A target minimum optical phonon frequency among crystals of space group I4_1/amd

We're looking among 13 crystals of space group I4_1/amd for one with a minimum optical phonon frequency of 144.9 cm⁻¹, give or take 4.0 cm⁻¹. Each candidate is calculated with PBE in VASP, one after the other. So before starting, here is the bulk modulus of each candidate, as found in earlier calculations.

```
candidate  bulk modulus (GPa)
SnO2                    141.1
BaLi4N2                  51.1
Si                      108.2
Ge                       67.9
CeO2                    119.5
HfO2                    185.0
NaLuO2                  108.3
YBiO4                   107.3
SnSiO4                  186.1
HfSiO4                  218.1
SiO2                    223.7
YInN2                   154.0
YAsO4                   122.9
```

So for crystals of space group I4_1/amd, the earlier results suggest a rule: when the bulk modulus is higher, the minimum optical phonon frequency is mostly higher too. We use that to pick candidates. So we try SiO2 first, and the minimum optical phonon frequency is 333.7 cm⁻¹. The value is above the target, so we move to Ge, with its lower bulk modulus of 67.9 GPa. It gives 67.8 cm⁻¹. A linear estimate from the last two results points to a bulk modulus of roughly 113.1 GPa. So we take NaLuO2, whose bulk modulus is 108.3 GPa, and get 82.3 cm⁻¹. Since that's too low, we look for a higher bulk modulus. For YInN2 the bulk modulus is 154.0 GPa, and the result is 112.3 cm⁻¹. If we draw a straight line through the last two points, the target sits at a bulk modulus near 203.7 GPa. The closest remaining candidate is HfSiO4, at 218.1 GPa, which gives 144.6 cm⁻¹. Since the result is within the tolerance of the target value, this is the crystal we wanted.